Which of 10 crystals of space group P2/m has a maximum atomic spin moment of 2.611 μB, to within 0.100 μB? To find out, the maximum atomic spin moment is calculated for one candidate at a time with LDA in SIESTA 5.4.2.

The mean nearest-neighbour distance of every candidate is known from earlier calculations and is listed here.

```
candidate,mean nearest-neighbour distance (Å)
Co4NiCu2Ru,2.45
Co2CuAg3,2.54
MnGaSe2Cl,2.51
MnGaSe2I,2.54
Fe2NiIr,2.50
FeNiPd2,2.58
MnPdTe2Se2,2.51
TiNbV2O8,1.92
MnGaSe2Br,2.52
FeCo2Pt,2.53
```

Looking at earlier results for crystals of space group P2/m, a larger mean nearest-neighbour distance generally comes with a larger maximum atomic spin moment. This trend, limited to crystals of space group P2/m, shapes the search.

The search opens with FeNiPd2, and the result is 2.924 μB. Since the value is above the target, a crystal with a smaller mean nearest-neighbour distance comes next. FeCo2Pt, whose mean nearest-neighbour distance is 2.53 Å, yields 2.556 μB. That settles it: this is the crystal that meets the target of 2.611 μB.